In this example we have 13 crystals that contain carbon and want to find one whose mean nearest-neighbour distance is 2.2446 Å, within 0.0200 Å. The mean nearest-neighbour distance is calculated for one candidate at a time, using PBE in the unnamed plane-wave code. To guide the search, we use the mean atomic mass, which is already known for every candidate and is listed in the following table.

```
candidate,mean atomic mass (u)
Hf2Nb4C3 (C2/m),85.0
LaNiC2 (Amm2),55.4
TiTaAlC (P6_3mc),67.0
Ge11C (P3m1),67.6
ScGa3C3 (P6_3/mmc),41.5
Si4SnC5 (R3m),29.1
HfC (rock salt),95.3
Si2GeC (Pmc2_1),35.2
ZrHfC2 (P4/mmm),73.4
HfTaC2 (P4/mmm),95.9
Hf3C2 (P6_3/mmc),111.9
Ta2Nb3C5 (R-3m),70.1
ZrHfCN (Pmm2),73.9
```

A helpful pattern comes from earlier results for crystals that contain carbon: when the mean atomic mass is higher, the mean nearest-neighbour distance is mostly larger too. We use this to decide where to look.

The first candidate is LaNiC2, and the calculation gives a mean nearest-neighbour distance of 1.8769 Å. This is too low, so we next try a crystal with a higher mean atomic mass: Hf3C2, whose mean atomic mass is 111.9 u. It gives 2.2475 Å. So this is the crystal we were looking for, with a result close enough to 2.2446 Å. The search took two runs.